### Searching crystals of space group P2/c for a target formation energy

Among 10 crystals of space group P2/c, we seek one whose formation energy is -2.996 eV/atom, within 0.100 eV/atom. Calculations with PBEsol in the unnamed code check the candidates one at a time. Earlier calculations give the volume per atom of each candidate. The table lists them.

```
candidate  volume per atom (Å³)
TaAlO4                     10.0
TaBiO4                     13.2
NbNiO4                     10.1
NiWS4                      15.8
TaNb2In                    19.1
NiWO4                      10.4
InAg2Sn                    20.6
MnWO4                      11.2
NiWSe4                     18.5
YNbO4                      12.0
```

Among crystals of space group P2/c, a larger volume per atom mostly goes with a higher formation energy, according to earlier results. The search uses this to pick the next candidate.

TaNb2In comes first. It gives 0.197 eV/atom.

The result is above the target. We turn to a crystal with a smaller volume per atom: TaAlO4, at 10.0 Å³. Its result is -2.992 eV/atom.

This crystal is the one that was sought, and the search stops.